Target: a lattice parameter b of 4.098 Å for GeSe (single layer), within 0.004 Å, to be reached by adjusting the share of Se replaced by S. Runs use PET-OMAD-S in UPET. Calculations are available at 0, 25, 50, 75 and 100 % and at no other settings.

At 100 % the result is 4.051 Å. Since the first run was at the end of the range and already came out too low, the search can move in one direction only. 75 % gives 4.096 Å. Target reached within the tolerance after two runs, so no further runs are needed.